The strain normal to the plane of Zr5Hf2CN6 (Cm) should reach 0.90 % within 0.20 %. The biaxial strain in the (001) plane is varied to find the point. Method: PBEsol, program: VASP. Calculations can be done for -2.4, -1.2, +1.2 and +2.4 % and for no other settings.

First setting +1.2 %. The value comes out as -0.84 %. The value so far is too low. It is known that a crystal that is stretched in a plane usually gets thinner across it. So the next setting is -2.4 %. It gives 1.78 %. The last two points on a straight line give about -1.2 % for the target. The run goes to -1.2 %, the nearest option, and gives 0.88 %. This is close enough. The search is complete after three runs.